Finding the pressure that gives TaVS5 (I4mm) a chosen density of states near the Fermi level

The question here is at which pressure the density of states near the Fermi level of TaVS5 (I4mm) reaches 0.548 states/eV per atom, within 0.006 states/eV per atom. We answer it with calculations using PBE in VASP. The structures used here are not relaxed with the same method. They were relaxed earlier with PBEsol. Calculations are available only at the following settings: 0, 2, 4 and 8 GPa.

The first run, at 0 GPa, gives 0.573 states/eV per atom. The first run was made at an extreme setting, and the result was above the target. Only one side of the range is left to try. With 4 GPa the value is 0.520 states/eV per atom. Drawing a straight line through the last two results, we expect the target at about 1.9 GPa. The run at 2 GPa, the nearest setting we can use, gives 0.545 states/eV per atom. This meets the target within the tolerance. In total the search took three runs.